Searching films with (0001) faces for a given surface energy

Take 10 films with (0001) faces. We're looking for a surface energy of 0.40 J/m², to within 0.08 J/m². We compute one candidate at a time, with LDA in GPAW 26.7.0.

Each candidate has a known mean nearest-neighbour distance from earlier calculations. They are listed below.

\begin{tabular}{lrrr}
\hline
candidate & crystal structure & film & mean nearest-neighbour distance (Å) \\
\hline
Ga2O3(0001) & R-3c & 4.5 Å & 1.8452 \\
Ge3N4(0001) & P6\_3/m & 7.7 Å & 1.7964 \\
Tl3Pb(0001) & P6\_3/mmc & 11.2 Å & 3.3173 \\
MoSi2(0001) & P6\_222 & 13.1 Å & 2.4853 \\
Mn3Ga(0001) & P6\_3/mmc & 8.1 Å & 2.3505 \\
Hf(0001) & P6/mmm & 16.2 Å & 2.8430 \\
LuOF(0001) & R-3m & 12.4 Å & 2.2204 \\
Bi(0001) & R-3m & 11.5 Å & 3.0407 \\
KMo3S3(0001) & P6\_3/m & 10.9 Å & 2.5238 \\
Na3Bi(0001) & P6\_3/mmc & 14.4 Å & 3.0832 \\
\hline
\end{tabular}

In films with (0001) faces, earlier results link the two the other way round. A larger mean nearest-neighbour distance mostly means a lower surface energy. We let that steer the choice.

First candidate: MoSi2(0001). Result: 2.34 J/m².

That's above the target. We go for a larger mean nearest-neighbour distance: Na3Bi(0001), with 3.0832 Å. Result: 0.30 J/m².

Linear estimate: a mean nearest-neighbour distance of about 3.0539 Å. Closest remaining: Bi(0001), at 3.0407 Å. Value: 0.35 J/m².

This crystal fits. The search ends here.